Question: which of 14 crystals of space group Cmmm has a volume per atom of 13.49 Å³, within 0.50 Å³? The volume per atom is calculated for one candidate at a time with PBEsol in VASP. For guidance, the table gives the already known mean atomic mass of every candidate.

```
candidate	mean atomic mass (u)
NbGaO4	37.77
AgPd3	106.78
LaCo4Ni	72.22
RuPbO4	62.04
Co2Ni5Pt	75.80
TiW3	149.85
Ca3MgO4	26.07
Co5W2Mo	94.79
NbMo5	95.44
AlIn3Pd2	97.38
LaBi2	185.62
ZnCuF4	34.15
HfTi2Pb3S9	78.96
Co5Ir	81.15
```

Earlier results for crystals of space group Cmmm show that those with a higher mean atomic mass mostly have a larger volume per atom. This guides the choice of candidates.

Starting with AlIn3Pd2 gives a volume per atom of 20.34 Å³.

Too high. Moving to a lower mean atomic mass, the next candidate is NbGaO4 (37.77 u), which gives 10.89 Å³.

Linear estimate from the last two results: a mean atomic mass of about 54.17 u. The closest candidate left is RuPbO4, at 62.04 u, which yields 12.46 Å³.

From the last two results, a linear estimate calls for a mean atomic mass of roughly 77.96 u. Next is HfTi2Pb3S9, with 78.96 u, returning 22.33 Å³.

The next choice follows a straight line through the last two results, which reaches the target at a mean atomic mass near 63.81 u. Nearest remaining is LaCo4Ni (72.22 u), with 13.83 Å³.

That matches the target of 13.49 Å³, and the search ends after five runs.